Finding the biaxial strain in the (11-20) plane that gives MnFe3 (R-3m) a target Fermi velocity

Which biaxial strain in the (11-20) plane brings the Fermi velocity of MnFe3 (R-3m) to 2.681 ×10⁵ m/s within 0.007 ×10⁵ m/s? PBEsol runs in VASP 6.6.1 decide it. Runs are possible only at -1, -0.5, 0, +0.5 and +1 %.

Start at 0 %, giving 2.716 ×10⁵ m/s. Too high. A second run at -1 % shows which way to go. It gives 2.786 ×10⁵ m/s. A straight line through the last two results points to about +0.50 %. +0.5 % is the nearest setting and gives 2.680 ×10⁵ m/s. This is within tolerance, and the search ends after three runs.